Tuning the mean nearest-neighbour distance of Cd2Hg2SeS3 (P3m1) by biaxial strain in the (11-20) plane

The question is at which biaxial strain in the (11-20) plane the mean nearest-neighbour distance of Cd2Hg2SeS3 (P3m1) reaches 2.5271 Å, within 0.0010 Å. It is answered by calculations with Stillinger-Weber in LAMMPS. At settings other than -1.5, -1, -0.5 and 0 %, no runs could be done.

The search begins at 0 %, where the result is 2.5423 Å.

It is known that stretching a crystal usually moves its atoms apart. With the current value too high, the search therefore moves to -1 %, where the result is 2.5271 Å.

Since this value satisfies the tolerance, the search terminates after two runs.